We're searching for the strain along [11-20] under uniaxial stress that gives MnBi2Te4 (R-3m) a mean nearest-neighbour distance of 2.979 Å, plus or minus 0.002 Å, by running PET-OMat-S+D3(BJ) in UPET at several settings. We can only run the calculation at a fixed set of settings, namely 0, +1.5, +3 and +4.5 %.

Starting at +1.5 %, the result is 2.971 Å. We're below the target, and from one run we can't see which way to go. The next run, at 0 %, gives 2.979 Å. Since this is within the tolerance of the target value, there is no need for another run.